**Finding the biaxial strain in the (001) plane at which Al2Ga2SnO8 (C2/m) reaches the wanted volume per atom**

Goal: the biaxial strain in the (001) plane at which the volume per atom of Al2Ga2SnO8 (C2/m) reaches 11.18 Å³, within 0.02 Å³. Calculations with SevenNet-0 in SevenNet answer this. The available settings are limited to -1, 0, +1 and +2 %.

At 0 %, the first run gives 11.32 Å³. So far the result is too high, and stretching a crystal usually gives it more volume. The search therefore moves to −1 %, giving 11.17 Å³. This is close enough to the target, and the search ends after two runs.